Our goal here is a volume per atom of 13.736 Å³ for WSi2 (P6_222), within 0.030 Å³. We vary the biaxial strain in the (10-10) plane and calculate each setting with PBEsol in GPAW. The runs are limited to 0, +0.75, +1.5 and +2.25 %, and nothing in between.

We begin with +0.75 %, which gives 13.508 Å³. Right now we are too low. Here the physics helps: stretching a crystal usually gives it more volume. That points us to +2.25 %, which gives 13.821 Å³. We take a linear estimate through the last two runs: about +1.84 %. The nearest available setting, +1.5 %, gives 13.662 Å³. The results for the neighbouring settings +1.5 % and +2.25 % straddle 13.736 Å³, but neither comes within the tolerance. +1.5 % is the closer of the two and gives 13.662 Å³. Joining the two results with a straight line, we reach 13.736 Å³ at about +1.85 %.